The aim of this numerical experiment is to find the pressure at which the band gap of MgZnSeS (P3m1) reaches 1.77 eV, within 0.01 eV, using LDA (VWN) calculations in FLEUR MaX-R8.1. Before these calculations, the crystal structures had been relaxed with PBEsol. Only the settings 0, 1.5, 3 and 6 GPa are admissible in the runs, which means that the search proceeds over these values alone.

A first calculation at 0 GPa gives a value of 1.52 eV. The extreme setting used in the first run produced a value that was too low, which leaves only one side of the range open. The run with 1.5 GPa follows and gives 1.59 eV. The linear estimate from the last two runs places the target at roughly 5.4 GPa, so the next run is made at 6 GPa, the nearest setting available. It gives 1.77 eV. Since this falls inside the tolerance, the search ends, after three runs in total.